Among 15 crystals of space group Pm-3m, which one has a minimum direct gap of 1.9 eV (within 0.1 eV)? We compute candidates singly with PBE in ABINIT.

Earlier calculations give the volume per atom of each candidate, as the following table lists.

```
candidate  volume per atom (Å³)
Na3ClO                   18.677
YAl3N4                   10.567
Na3IO                    21.267
Li4Br3Cl                 20.005
Mg3SbH3                  20.665
Mg3BiH3                  21.742
Ca3BiN                   23.662
Mg3H3N                   10.753
K3AuO                    30.156
Na3BrO                   19.574
Ca3PN                    20.980
Mg3AsH3                  17.189
Mg3ZnO4                   9.755
ScAl3N4                   9.364
Ca3AsN                   21.577
```

For crystals of space group Pm-3m, earlier results link a larger volume per atom mostly to a smaller minimum direct gap. We pick candidates with this in mind.

We start with Mg3ZnO4, which gives 3.2 eV.

That is too high, so we take a crystal with a larger volume per atom: Mg3AsH3, with 17.189 Å³. It gives 2.2 eV.

Fitting a straight line to the last two results places the target at a volume per atom of about 19.419 Å³. Na3BrO, at 19.574 Å³, is the closest of those left, and its result is 1.9 eV.

This meets the target 1.9 eV, so this crystal is the one we look for. The search ends after three runs.